For ZrO2 (P2_1/c), the volume per atom depends on the pressure. The aim is a volume per atom of 11.73 Å³, within 0.04 Å³. We calculate it with PBE in GPAW. The choice of setting is limited. A run can be made at 0, 3, 6 and 12 GPa only.

The first setting is 0 GPa. It gives 11.92 Å³.

So far the result is too high. It is known that pressure lowers the volume per atom. The search therefore moves to 3 GPa. The value there is 11.72 Å³.

The result is close enough to 11.73 Å³. The search is complete after two runs.

By interpolation, the setting for exactly 11.73 Å³ is about 2.85 GPa.